# Which of the films with (11-20) faces that contain phosphorus has the wanted electron affinity

The task is to pick from 15 films with (11-20) faces that contain phosphorus the one whose electron affinity is 3.59 eV, to within 0.05 eV. Each candidate in turn is calculated with PBE, using GPAW. Earlier calculations give the band gap of each candidate:

| candidate | crystal structure | film | band gap (eV) |
|---|---|---|---|
| In2AsP(11-20) | R3m | 6.4 Å | 0.6 |
| K2Pb2SbP(11-20) | P3m1 | 8.9 Å | 0.4 |
| Al3As2P(11-20) | P3m1 | 7.9 Å | 1.2 |
| AlIn2AsP2(11-20) | P3m1 | 4.2 Å | 1.9 |
| In2PN(11-20) | P3m1 | 3.9 Å | 1.5 |
| GaInP2(11-20) | P3m1 | 4.0 Å | 2.0 |
| GaInAsP(11-20) | R3m | 6.2 Å | 0.6 |
| Al2Ga2BiSbP2(11-20) | – | 8 Å, Bi at the surface | 1.1 |
| Mg2Sn2As3P(11-20) | – | 9 Å, P at the surface | 0.6 |
| In3AsP2(11-20) | P3m1 | 6.4 Å | 0.7 |
| Al2InP3(11-20) | P3m1 | 6.0 Å | 0.6 |
| AlGa2SbP2(11-20) | P3m1 | 6.1 Å | 0.3 |
| Ga2AsP(11-20) | R3m | 9.8 Å | 1.0 |
| In3Sb2P(11-20) | P3m1 | 6.8 Å | 0.5 |
| AlInAsP(11-20) | R3m | 10.3 Å | 0.9 |

Earlier results for films with (11-20) faces that contain phosphorus link the two properties: a larger band gap usually means a smaller electron affinity. We use this to choose.

1. Starting with In3AsP2(11-20), we obtain 4.46 eV.
2. Since the value is too high, the next candidate has a larger band gap. That is In2PN(11-20), with 1.5 eV. Its result is 3.82 eV.
3. A linear estimate from the last two points gives a band gap of about 1.8 eV. Of those left, AlIn2AsP2(11-20) comes nearest, with 1.9 eV. It gives 3.58 eV.

So this crystal is the one. The search took three runs.